An elastic constant C12 of 62.6 GPa, within 6.0 GPa, is sought among 11 crystals of three elements, calculating the candidates one by one with MACE-MPA-0 in MACE.

For each candidate the volume per atom is known from earlier calculations and appears in the following table.

\begin{tabular}{lrr}
\hline
candidate & structure & volume per atom (Å³) \\
\hline
HfMnB & P-62m & 12.03 \\
TaMoC2 & P4/mmm & 10.87 \\
CuAgPt2 & P4/mmm & 15.25 \\
GaInS2 & R3m & 22.64 \\
NiMoSi & half-Heusler & 14.58 \\
HfTaC2 & P4/mmm & 11.79 \\
MnPtBi & P4\_2/mmc & 22.12 \\
Co2BrN & P3m1 & 13.63 \\
RuPbO4 & P-42\_1m & 12.97 \\
FeCoPt & I4mm & 13.13 \\
TiNbC2 & P-3m1 & 11.29 \\
\hline
\end{tabular}

Since earlier results for crystals of three elements mostly pair a larger volume per atom with a lower elastic constant C12, the search is steered accordingly.

The first candidate is CuAgPt2, with an elastic constant C12 of 149.1 GPa. Since the result is too high, MnPtBi is taken next, with its larger volume per atom of 22.12 Å³. It gives 61.8 GPa. The result meets the target of 62.6 GPa within the tolerance, so this is the crystal sought.